At which biaxial strain in the (001) plane does the volume per atom of GeSn2N4 (P2_1/m) reach 15.882 Å³, within 0.030 Å³? I answer this with PET-OMat-S calculations in UPET 0.3.1. Available settings: 0, +1, +2 and +3 %. Calculations at other settings are not possible.

My first run is at +3 %. It gives 16.090 Å³. Result so far: too high. It is known that stretching a crystal usually gives it more volume, which points to +2 %. That run gives 15.942 Å³.

The value moved the right way but stopped short, so I try +1 %, further along. It gives 15.788 Å³. The search ends without a match. Results for +1 % and +2 %, adjacent settings, fall on either side of 15.882 Å³, and both are outside the tolerance. +2 % comes closest at 15.942 Å³. Interpolating linearly between them, I estimate the target setting at about +1.6 %.